**Matching a set value of maximum zone-centre phonon frequency without LO shift in a screen of crystals of space group Cm**

Among 14 crystals of space group Cm, one with a maximum zone-centre phonon frequency without LO shift of 266 cm⁻¹, within 30 cm⁻¹, was sought. The maximum zone-centre phonon frequency without LO shift was calculated for one candidate at a time with UPET 0.3.1 at the PET-OMat-S level. The bulk modulus of each candidate is known from earlier calculations and is listed below.

| candidate | bulk modulus (GPa) |
|---|---|
| NbPdW2Si5 | 184 |
| Cd6TeSe2S3 | 46 |
| NbBiSe4 | 14 |
| TaNb2P3 | 191 |
| Ge5C3 | 106 |
| TaNb3C2N2 | 233 |
| Al3Ga2As3N2 | 86 |
| Al3Ga3As2N4 | 115 |
| In5As3P2 | 52 |
| SiGe3Sn2 | 51 |
| LuScC3N6 | 110 |
| Al4As2PN | 85 |
| YGa5N6 | 147 |
| AlInAuAs3 | 59 |

For crystals of space group Cm, it was found earlier that the maximum zone-centre phonon frequency without LO shift is mostly higher where the bulk modulus is higher. This trend is used in selecting candidates.

A first calculation for NbPdW2Si5 gave 401 cm⁻¹. A result above the target was obtained, so YGa5N6 was selected, having a lower bulk modulus of 147 GPa. The calculation gave 672 cm⁻¹. For YGa5N6, the deviation from the target increased, in contradiction to the rule of thumb. Factors other than the bulk modulus must contribute, and further candidates were considered. Since the last result was too high, a candidate with a lower bulk modulus was taken. For Al4As2PN (85 GPa), 619 cm⁻¹ was obtained. Since the last result was too high, a candidate with a lower bulk modulus was taken. For Cd6TeSe2S3 (46 GPa), 268 cm⁻¹ was obtained. This crystal meets the tolerance and is recorded as the result of the search, which required four runs.